Aim of this series: pick out, from 12 crystals that contain fluorine, a crystal with a Young's modulus of 12 GPa within 3 GPa, calculating one candidate at a time with MACE-MPA-0 in MACE.

The mean nearest-neighbour distance of each candidate was already known from earlier calculations:

| candidate | structure | mean nearest-neighbour distance (Å) |
|---|---|---|
| NaMnF3 | cubic perovskite | 2.280 |
| Mg3FeF8 | Cmmm | 2.022 |
| CoNiF4 | Cmmm | 2.042 |
| Cu3PO4F3 | R3 | 1.739 |
| K2NaCrF6 | Fm-3m | 2.197 |
| HgF2 | fluorite | 2.455 |
| Na2ClF | P4/mmm | 2.664 |
| CdF2 | fluorite | 2.378 |
| MnTlF3 | cubic perovskite | 2.342 |
| Mg3CoF8 | Cmmm | 2.024 |
| RbVF3 | cubic perovskite | 2.311 |
| RbF | P6_3/mmc | 2.739 |

Earlier results for crystals that contain fluorine showed that those with a larger mean nearest-neighbour distance mostly had a lower Young's modulus. This guided the choice of candidates.

Started with CdF2, which gave 64 GPa. To bring the value down toward the target, a larger mean nearest-neighbour distance was tried: Na2ClF, at 2.664 Å, which gave 42 GPa. Too high, so a crystal with a larger mean nearest-neighbour distance was taken next: RbF (mean nearest-neighbour distance 2.739 Å). It gave 14 GPa. Its result lay within the tolerance, so this was the crystal looked for. The search ended after three runs.